### Dependence of the minimum direct gap of ZnHgS2 (P3m1) on biaxial strain in the (10-10) plane

This section finds, by PBEsol calculations in VASP, the biaxial strain in the (10-10) plane at which the minimum direct gap of ZnHgS2 (P3m1) comes within 0.005 eV of 0.344 eV. Calculations are available only at -1, -0.5, 0, +0.5 and +1 %.

The search begins at 0 % with a result of 0.386 eV. The value exceeds the target. One run does not show which way to go, so the next is at -0.5 %, giving 0.394 eV. That step went the wrong way, so the setting is changed to the other side, +1 %. Result: 0.306 eV. By a linear estimate from the two latest runs, the target lies at about +0.35 %. The run is made at +0.5 %, the nearest possible setting, and gives 0.346 eV. The deviation from the target 0.344 eV is within the tolerance, so the search stops here.